ZrS2 (CdI2 type): finding the share of S replaced by Se for a given band gap

For ZrS2 (CdI2 type), which share of S replaced by Se gives a band gap of 1.184 eV, within 0.030 eV? Each run is an r2SCAN calculation in the unnamed plane-wave code. The crystal structures were relaxed beforehand with a different method, r2SCAN+D3(BJ). Runs can be made only at 0, 25, 50, 75 and 100 %. Settings in between cannot be run.

Start at 75 %. Result: 0.730 eV. A second run is needed to find the direction, since the value is too low. At 50 % it gives 0.905 eV.

Draw a straight line through the last two results. It meets the target at roughly 10 %. Next run: 0 %, giving 1.172 eV. This lies within the tolerance. The search ends.